The goal is to find the pressure at which the volume per atom of Zn2HgSe3 (Immm) comes to 18.866 Å³, give or take 0.080 Å³. The tool for this is PBEsol, run in GPAW. Runs were possible at a fixed set of values, namely 0, 2.5, 5 and 7.5 GPa.

We start at 2.5 GPa. The result is 19.325 Å³. The value stands too high at this point. Because pressure lowers the volume per atom, the right move is clear. The search goes to 7.5 GPa. There it finds 18.384 Å³. A straight line through the last two runs reaches the target at about 4.9 GPa. The nearest available setting is 5 GPa, which gives 18.821 Å³. That is within the tolerance, so the search ends here.

For reference, the following table collects each run from the text in its original order.

| pressure (GPa) | volume per atom (Å³) |
|---|---|
| 2.5 | 19.325 |
| 7.5 | 18.384 |
| 5 | 18.821 |